## Finding the biaxial strain in the (0001) plane that gives BeCdSeS (P3m1) a chosen band gap

We seek the biaxial strain in the (0001) plane at which BeCdSeS (P3m1) has a band gap of 1.645 eV, to within 0.030 eV, and we use HSE06@PBE in GPAW to find it. The geometries rest on PBEsol, with which we relax each crystal before the calculations reported here. The calculations cover only the settings -3.6, -2.4, -1.2 and 0 %.

A first calculation at 0 % returns 1.966 eV. With the first run at the outermost setting and its value too high, all remaining settings lie on a single side. The calculation therefore continues with -2.4 %, which yields 1.627 eV. Here the result reaches the target of 1.645 eV within the tolerance, and the search ends.